**Adjusting biaxial strain in the (001) plane to reach a target volume per atom in Al2Ga2BiAs3 (Pm)**

This section reports on a search for the biaxial strain in the (001) plane at which Al2Ga2BiAs3 (Pm) attains a volume per atom of 27.338 Å³, with a tolerance of 0.070 Å³. All runs use GFN1-xTB in tblite. Calculations can be carried out only at the following settings: -1.5, 0, +1.5 and +3 %.

The initial run was made at 0 % and produced 26.385 Å³. Because stretching a crystal usually gives it more volume, a value that is too low indicates which side of the range to pursue. The run at +3 % was chosen on that basis and yields 27.355 Å³.

The search is therefore complete, having required two runs in total. Between the runs, an interpolation places the exact value of 27.338 Å³ at about +2.95 %.